Finding a crystal with a target band gap among crystals with the zinc-blende structure

Among 8 crystals with the zinc-blende structure, we search for one with a band gap of 1.1 eV, within 0.1 eV, calculating each candidate in turn with r2SCAN+D3(BJ)-ATM+SOC in the unnamed code.

Earlier calculations already give the mean nearest-neighbour distance of each candidate, listed below.

| candidate | mean nearest-neighbour distance (Å) |
|---|---|
| ZnTe | 2.6357 |
| ZnSe | 2.4434 |
| InP | 2.5476 |
| InSb | 2.8266 |
| GaSb | 2.6439 |
| AlSb | 2.6640 |
| ZnS | 2.3250 |
| ZnO | 1.9670 |

For crystals with the zinc-blende structure, earlier results link the two properties in opposite directions: where the mean nearest-neighbour distance is larger, the band gap is mostly smaller. That pattern steers the search. GaSb goes first, with a band gap of 0.3 eV. Since the value lies below the target, we choose ZnSe for its smaller mean nearest-neighbour distance, 2.4434 Å. Its result is 1.8 eV. Drawing a straight line through the latest two points, we expect the target at a mean nearest-neighbour distance of about 2.5370 Å. InP, with 2.5476 Å, is the nearest choice and returns 1.1 eV. That matches the target of 1.1 eV, and the search ends after three runs.